We look for the pressure at which the lattice parameter c of Bi (R-3m) reaches 11.1351 Å, within 0.0200 Å, using PBEsol in GPAW. The available settings are 0, 1, 2 and 4 GPa, and runs are limited to these.

At 1 GPa, the first result is 11.4552 Å. So far the result is too high. Given that pressure usually shortens the lattice parameters, 4 GPa is the natural next step, and it gives 11.1217 Å. The target of 11.1351 Å is thus met within the tolerance after two runs. By interpolation, the setting for exactly 11.1351 Å is about 3.88 GPa.